You wanted to know at which pressure ZrRu (CsCl type) has a volume per atom of 16.11 Å³, to within 0.07 Å³. I ran PBEsol in Quantum ESPRESSO 7.5 at several settings to find out. Only 0, 5, 10 and 20 GPa are available as settings for these runs.

First I tried 0 GPa and got 16.86 Å³. With the current value too high, and given that pressure lowers the volume per atom, the sensible next step was 5 GPa. It produced 16.46 Å³. The last two runs, joined by a straight line, point to roughly 9.4 GPa. I used 10 GPa, the closest available, and it gave 16.10 Å³. With that, the target of 16.11 Å³ is met within the tolerance, and the search is done.

I have put every run mentioned above into the table below, listed in the order they were carried out.

```
pressure (GPa)  volume per atom (Å³)
0                              16.86
5                              16.46
10                             16.10
```